Calculations with PBEsol in VASP 6.6.1 determine at which share of O replaced by N the gap between filled and empty levels of Si3GeO8 (C2/m) comes to 0.9 eV within 0.1 eV. The available settings are limited to 0, 4.17, 6.25 and 12.5 %.

The search begins at 0 %, which gives 3.8 eV. Because the first run already sits at the end of the available range and its result is too high, the search continues on the one remaining side with 4.17 %, which yields 0.9 eV. With 0.9 eV at 4.17 %, the target of 0.9 eV is met.